Calculations with SevenNet-l3i5 in SevenNet 0.13.0 are used to identify which of 11 crystals that contain cobalt has a transverse speed of sound of 3.10 km/s, within 0.04 km/s. The candidates are treated one at a time. For each candidate, the volume per atom has been obtained in earlier calculations. These values are as follows.

| candidate | structure | volume per atom (Å³) |
|---|---|---|
| Co3PdSi4 | R3 | 11.7 |
| Ti3Co8Mo | R3m | 12.2 |
| MnCoNi3Pt3 | P-4m2 | 13.0 |
| CoNiRuSi6 | P3m1 | 13.6 |
| HfCoPt6 | P4/mmm | 15.6 |
| Fe2Co2Ni | R3m | 11.2 |
| FeCoNi2B4 | Pm | 8.0 |
| Co4SiGe3 | R3 | 12.1 |
| CoNi2Pt12 | I4/m | 14.8 |
| Al7Co5Pt2 | P2/m | 12.5 |
| Co2NiPd3Si3 | Pm | 12.9 |

Among crystals that contain cobalt, a larger volume per atom has mostly gone with a lower transverse speed of sound in earlier results, and the search makes use of this.

1. The search begins with CoNiRuSi6, which gives 2.05 km/s.
2. With the value too low, FeCoNi2B4 is chosen next for its smaller volume per atom of 8.0 Å³. Its result is 3.44 km/s.
3. With the value too high, Fe2Co2Ni is chosen next for its larger volume per atom of 11.2 Å³. Its result is 3.11 km/s.

The result matches the target of 3.10 km/s, so this is the crystal that was looked for.